Biaxial strain in the (10-10) plane and the mean nearest-neighbour distance of Ru (hcp)

The question addressed here is at which biaxial strain in the (10-10) plane the mean nearest-neighbour distance of Ru (hcp) comes to 2.63 Å within 0.01 Å. Calculations with GFN1-xTB in tblite provide the answer. Runs can be carried out at -2.4, -1.6, -0.8 and 0 %, and at no other setting.

The search begins at −1.6 %, where the result is 2.65 Å. It is known that stretching a crystal usually moves its atoms apart. As the result so far is too high, the search moves to −2.4 %, where the value is 2.63 Å. With the result inside the tolerance, the search is complete after two runs.